Finding the right strain along [001] under uniaxial stress for a chosen band gap in CaTe (rock salt)

The aim here is to find the strain along [001] under uniaxial stress at which CaTe (rock salt) has a band gap of 1.571 eV, give or take 0.004 eV, using calculations with PBEsol in CP2K 2026.2. Only certain settings are open to the calculations here, namely -2, -1, 0, +1 and +2 %.

We begin at 0 %, which yields 1.622 eV. Too high, then. Since one result says nothing about the direction of change, a further run follows at +1 %, producing 1.637 eV. That moved away from the target, so we turn round and try -1 % on the other side, which gives 1.596 eV. Drawing a straight line through the two most recent results puts the target near -2.2 %. We run at -2 %, the closest setting on offer, and get 1.571 eV. That lies within the tolerance, and no further runs are needed.